This search looked for the strain along a shortest lattice vector under uniaxial stress at which ZrHf2Se3S3 (single layer) had a band gap of 1.66 eV, within 0.01 eV. All runs used HSE06@PBE in GPAW. The crystal structures had been relaxed beforehand with PBEsol. Only the settings 0, +0.5, +1 and +2 % were accessible to the calculations.

We started at +0.5 %, which gave 1.54 eV.

This came out too low, but one run alone did not show the direction, so a second run followed at +2 %, giving 1.66 eV.

That result was close enough to 1.66 eV, so the search stopped after two runs.